Which biaxial strain in the (0001) plane brings the volume per atom of Zn2SeS (P3m1) to 19.76 Å³, give or take 0.04 Å³? Runs with LDA in VASP settle it. The available runs cover -1.5, -0.75, 0, +0.75 and +1.5 % and nothing in between.

We start at -0.75 % and obtain 19.95 Å³. It is known that stretching a crystal usually gives it more volume. With the current value too high, the search moves to -1.5 % and obtains 19.74 Å³.

This lies close enough to the target to end the search. By interpolation between the runs, the setting for exactly 19.76 Å³ is roughly -1.429 %.